This section determines the biaxial strain in the (0001) plane at which the volume per atom of Hf2TaSe3S3 (P3m1) equals 20.46 Å³ to within 0.06 Å³, using PBE+D3(BJ) calculations in VASP. Within the present scheme, calculations are possible exclusively at -3.6, -2.4, -1.2 and 0 %.

The first run, at 0 %, gives 21.76 Å³. The current value is too high. It is known that stretching a crystal usually gives it more volume. The search therefore moves to -1.2 %, which yields 21.33 Å³. Linear estimation from the last two results places the target near -3.6 %. The closest setting available is -3.6 %, where the value is 20.50 Å³. The result is within the tolerance, so the search is complete after three runs.

The following table collects all runs described above, in chronological order.

```
strain (%)  volume per atom (Å³)
0                          21.76
-1.2                       21.33
-3.6                       20.50
```